Mg2Zn3O5 (Imm2): setting the density by biaxial strain in the (010) plane

We look for the biaxial strain in the (010) plane that gives Mg2Zn3O5 (Imm2) a density of 4.53 g/cm³, to within 0.01 g/cm³. Each run is a rigid-ion Morse calculation in LAMMPS 22 Jul 2025. Each run must use one of the listed settings. These are -3, -1.5, 0, +1.5 and +3 %.

We start at 0 %. The result is 4.56 g/cm³.
We know that stretching a crystal usually lowers its density. The current value is too high. This points to +3 % as the next setting. The result is 4.41 g/cm³.
Results at 0 % and +3 % bracket the target. We try +1.5 %, which lies between them, and get 4.49 g/cm³.
At this point the search stops. Neither 0 % nor +1.5 % is within the tolerance, although 4.53 g/cm³ lies between their results. The two are neighbours. Closest is 0 %, with 4.56 g/cm³. Interpolating linearly gives about +0.6 % for the target.